## Pressure as a means of setting the band gap of TlPbBrCl2 (Pmma)

Calculations with PBEsol in VASP are used to locate the pressure at which the band gap of TlPbBrCl2 (Pmma) reaches 1.58 eV to within 0.04 eV. Runs are limited to 0, 1.5, 3 and 6 GPa, and no intermediate settings are available.

A first calculation is made at 0 GPa and gives 1.95 eV. A value that is too high at the outermost setting leaves only one direction for the search. The next run therefore used 3 GPa, and the value obtained was 1.57 eV. The deviation from the target is now within the tolerance. In all, two runs were made.